There are 8 crystals of space group P-6m2 to choose from. We look for one with a degree of spin polarisation near the Fermi level of 44 %, within 1 %, calculating one candidate at a time with r2SCAN in GPAW. The structures used here come from an earlier relaxation with PBEsol. The following table gives the known mean atomic mass of each candidate.

| candidate | mean atomic mass (u) |
|---|---|
| Co3Rh | 70 |
| Fe2AsBr | 67 |
| Co3Ag | 71 |
| Co3Pd | 71 |
| Co3Ge2 | 64 |
| V2SbTe | 88 |
| Cr2SbTe | 88 |
| Fe2SbTe | 90 |

Among crystals of space group P-6m2, a higher mean atomic mass has in earlier results mostly gone together with a lower degree of spin polarisation near the Fermi level. The search draws on this tendency.

1. The search starts with Co3Ge2. The result is 56 %.
2. The result exceeds the target. We therefore turn to Co3Pd, whose mean atomic mass of 71 u is higher. Its value is 66 %.
3. For Co3Pd, the value moved the wrong way. So the mean atomic mass does not decide the matter alone. The search proceeds. The next candidate, Fe2SbTe, has a higher mean atomic mass of 90 u, since the last result was too high. It gives 35 %.
4. This is too low, so a crystal with a lower mean atomic mass comes next. It is V2SbTe, with a mean atomic mass of 88 u, and it gives 44 %.

The tolerance is satisfied. The search ends with this crystal.